Here is how I found the pressure at which Al2O3 (R-3c) has a lattice parameter a of 4.705 Å, to within 0.005 Å. All runs were done with vdW-DF-C09 in SIESTA. The settings open to us are 0, 5, 10, 15 and 20 GPa, and no other values can be run.

My starting point was 15 GPa, and the result there was 4.721 Å. The value so far was too high, and since pressure usually shortens the lattice parameters, the next setting had to lie on the side that corrects this. I chose 20 GPa, which gave 4.696 Å. The search ended without a match. The target of 4.705 Å lies between the results for the neighbouring settings 15 GPa and 20 GPa, but neither comes within the tolerance. 20 GPa is the closer one, giving 4.696 Å. Interpolating linearly between the two, the target would be reached at about 18.2 GPa.